## Screening crystals of space group P-4m2 for a wanted maximum zone-centre phonon frequency without LO shift

The question here is which of 11 crystals of space group P-4m2 has a maximum zone-centre phonon frequency without LO shift of 483.4 cm⁻¹, within 20.0 cm⁻¹. We calculate the maximum zone-centre phonon frequency without LO shift for one candidate at a time with MACE-MPA-0 in MACE.

From previous calculations, we already know the volume per atom of every candidate. They are listed below.

```
candidate    volume per atom (Å³)
TiCo3Ir3Mo                 13.312
GeSn2C                     22.251
SrNi2Sb2                   22.870
Zr2HfSiO8                  11.135
TaSi3Ge4                   22.295
HfNbSi2O8                  10.104
Mn2Au3Rh3                  15.615
TiNb3Co8                   12.712
NbAlO4                     10.223
LaNbO4                     12.754
Ca3Zr3In2C2                21.478
```

For crystals of space group P-4m2, earlier results suggest that the volume per atom and the maximum zone-centre phonon frequency without LO shift tend to move in opposite directions: a larger volume per atom mostly means a lower maximum zone-centre phonon frequency without LO shift. That guides which candidate to try.

The first candidate, TiCo3Ir3Mo, gives 252.2 cm⁻¹.

The result is below the target, so we move to a smaller volume per atom and try HfNbSi2O8, at 10.104 Å³. It gives 785.4 cm⁻¹.

A straight line through the last two results puts the target at a volume per atom of about 11.921 Å³. Of the candidates left, Zr2HfSiO8 comes nearest (11.135 Å³), and it gives 703.7 cm⁻¹.

A linear estimate based on the last two results lands at a volume per atom of about 13.915 Å³. The nearest remaining candidate, LaNbO4 (12.754 Å³), gives 618.3 cm⁻¹.

After four runs, the search ends without a hit. The results and the search rule point to a volume per atom between 12.754 Å³ and 13.312 Å³ for the crystal we are after, and no candidate left on the list sits there. Closest result: LaNbO4, with 618.3 cm⁻¹.